The question for Ni2Ir3RuSi3 (P3m1) is at which strain along [0001] under uniaxial stress its volume per atom reaches 13.985 Å³, within 0.007 Å³. We answer it with PET-OMAD-S calculations in UPET. We cannot choose the setting freely, because runs are possible only at -3, -2, -1 and 0 %.

We start at 0 % and obtain 14.032 Å³.

As stretching a crystal usually gives it more volume, and the present value is too high, the search moves towards −1 %. With this setting we obtain 13.986 Å³.

This agrees with the target within the tolerance, which concludes the search.